At which biaxial strain in the (001) plane does the volume per atom of TaNbSe8 (P422) reach 23.9 Å³, within 0.1 Å³? Calculations with PBE in Quantum ESPRESSO answer this. Runs are possible only at 0, +0.8, +1.6 and +2.4 %.

At 0 %, the first calculation gives 23.3 Å³.

So far the value is too low. It is known that stretching a crystal usually gives it more volume. This points to +1.6 % as the next setting. The result is 23.9 Å³. This is within the tolerance of the target. The search ends with two runs in total.